Calculations with r2SCAN in the unnamed plane-wave code determine the minimum direct gap of 12 films that contain germanium, one at a time, until one comes to 5.03 eV, within 0.20 eV. The table lists the mean nearest-neighbour distance of each candidate from earlier calculations.

<table>
<tr><th>candidate</th><th>crystal structure</th><th>film</th><th>mean nearest-neighbour distance (Å)</th></tr>
<tr><td>Si2Ge3C(100)</td><td>Imm2</td><td>9.1 Å</td><td>2.0521</td></tr>
<tr><td>Ag2HgGeSe4(100)</td><td>I-42m</td><td>8.8 Å</td><td>2.4462</td></tr>
<tr><td>CuGeAsSe(11-20)</td><td>R3m</td><td>7.9 Å</td><td>2.3707</td></tr>
<tr><td>K2Ge2Pb2O7(10-10)</td><td>P-3</td><td>10.0 Å</td><td>1.9552</td></tr>
<tr><td>SiGeO4(110)</td><td>C222_1</td><td>15.0 Å</td><td>1.6361</td></tr>
<tr><td>Si2GeC(11-20)</td><td>P3m1</td><td>3.5 Å</td><td>1.9148</td></tr>
<tr><td>Ti2Pt2SiGe(11-20)</td><td>R3m</td><td>8.3 Å</td><td>2.4802</td></tr>
<tr><td>MgAg2GeTe4(100)</td><td>I-42m</td><td>9.5 Å</td><td>2.6317</td></tr>
<tr><td>MgGeO3(0001)</td><td>R-3</td><td>9.3 Å</td><td>1.8891</td></tr>
<tr><td>Si3Ge2SnC2(11-20)</td><td>P3m1</td><td>9.0 Å</td><td>2.0808</td></tr>
<tr><td>ZrGeTe(100)</td><td>P4/nmm</td><td>7.7 Å</td><td>2.7897</td></tr>
<tr><td>SnGeSiC(11-20)</td><td>R3m</td><td>3.8 Å</td><td>1.9970</td></tr>
</table>

Among films that contain germanium, a larger mean nearest-neighbour distance has mostly gone with a smaller minimum direct gap in earlier results. The search uses this to pick the next candidate.

For CuGeAsSe(11-20), the first candidate, the minimum direct gap comes out as 0.63 eV.

The target lies above this value, so MgGeO3(0001), at a smaller mean nearest-neighbour distance of 1.8891 Å, is calculated next: 4.69 eV.

Since the value is below the target, SiGeO4(110) is chosen for its smaller mean nearest-neighbour distance of 1.6361 Å. Its result is 5.07 eV.

This is the crystal that was looked for, and the search ends.